### The strain along [110] under uniaxial stress at which Ca2GeO4 (I4/mmm) has the wanted volume per atom

Goal: find the strain along [110] under uniaxial stress at which Ca2GeO4 (I4/mmm) has a volume per atom of 12.077 Å³ (±0.005 Å³). All runs used TPSS in VASP 6.6.1. Runs are only available at 0, +0.5, +1 and +1.5 %.

At 0 % the result is 12.011 Å³.

Stretching a crystal usually gives it more volume. With the current value too low, that points to +0.5 %, and the run there gives 12.043 Å³.

The last two runs, joined by a straight line, put the target near +1.03 %. The closest available, +1 %, gives 12.076 Å³.

Close enough to 12.077 Å³, so that ends the search after three runs.